This section seeks, among 10 crystals that contain cadmium, a crystal whose formation energy equals -0.888 eV/atom to within 0.100 eV/atom, with each candidate calculated in turn using r2SCAN as implemented in VASP. As a starting point, the table below collects the mean nearest-neighbour distance of each candidate, as obtained in earlier calculations.

| candidate | mean nearest-neighbour distance (Å) |
|---|---|
| MgZn2CdTe4 (P-4m2) | 2.702 |
| MnCdS2 (Cm) | 2.444 |
| Mg4CdTe5 (R3m) | 2.801 |
| Cd7Pb (P4/mmm) | 3.128 |
| CaCdPd2 (Heusler) | 2.909 |
| Li2Ta2CdO7 (I4/mmm) | 2.025 |
| CdSiPb (P6_3/mmc) | 2.964 |
| Zn2CdO3 (I-4m2) | 2.019 |
| CaMg2CdO4 (Cm) | 2.025 |
| MgZn2CdO4 (Amm2) | 1.990 |

The choice of candidates is guided by earlier results for crystals that contain cadmium, in which the formation energy is mostly higher where the mean nearest-neighbour distance is larger.

1. The first candidate is Zn2CdO3, and its formation energy is calculated to be -1.473 eV/atom.
2. With the value too low, the next choice is MnCdS2, which has a larger mean nearest-neighbour distance of 2.444 Å and gives -0.948 eV/atom.

It follows that this is the crystal being looked for, found after two runs.